### Finding the strain along [001] under uniaxial stress at which Al3In2As3P2 (Cm) reaches a chosen mean nearest-neighbour distance

We want to know the strain along [001] under uniaxial stress for which the mean nearest-neighbour distance of Al3In2As3P2 (Cm) comes to 2.461 Å within 0.001 Å. Calculations with PBE, carried out in VASP 6.6.1, will tell us. You are limited to the settings 0, +0.8, +1.6 and +2.4 %, and no runs can be made at values in between.

Our first run is at 0 %, and it comes out at 2.452 Å.

Since the value is too low and stretching a crystal usually moves its atoms apart, there is no need to test settings on the other side. The next run, at +0.8 %, produces 2.456 Å.

Fitting a straight line through the last two runs, we expect the target at about +1.80 %, so the next run is at +1.6 %, the nearest possible setting. It gives 2.458 Å.

A linear estimate from the last two runs puts the target at roughly +2.80 %. The nearest setting available is +2.4 %, which gives 2.461 Å.

The result is within the accepted tolerance, so we can stop.